Target for AlInO3 (R3c): a lattice parameter c of 13.115 Å, within 0.030 Å. I vary the pressure and calculate each setting with PBE in VASP. I can only run the calculations at 0, 5, 10 and 15 GPa.

First run at 5 GPa: 13.313 Å. The last result is too high, and pressure usually shortens the lattice parameters. I therefore chose 15 GPa as the next setting. Result: 12.950 Å.

A straight line through the last two runs reaches the target at about 10.5 GPa. The nearest available setting is 10 GPa, which gives 13.126 Å. The result matches the target of 13.115 Å closely enough, so I end the search.